We ask at which share of S replaced by Te the volume per atom of SnPb3S4 (P4/mmm) reaches 27.40 Å³, within 0.40 Å³, and answer this with calculations using MACE-MPA-0 in MACE 0.3.16. Only the settings 0, 25, 50, 75 and 100 % enter the calculations, so the answer must come from among them.

Starting at 0 %, we find 26.70 Å³.

With the first run at the edge of the range and its value too low, every remaining candidate lies on one side. The search turns to 50 % and obtains 31.11 Å³.

The target lies between the results at 0 % and 50 %, so the next run is at 25 %, between them. It gives 28.68 Å³.

No available setting meets the target. The target of 27.40 Å³ lies between the results for 0 % and 25 %, which are neighbours, and 0 % comes closest with 26.70 Å³. Linear interpolation between them places the target near 9 %.

The runs discussed above appear in order in the following table.

```json
[
  {"share replaced (%)": 0, "volume per atom (Å³)": 26.70},
  {"share replaced (%)": 50, "volume per atom (Å³)": 31.11},
  {"share replaced (%)": 25, "volume per atom (Å³)": 28.68}
]
```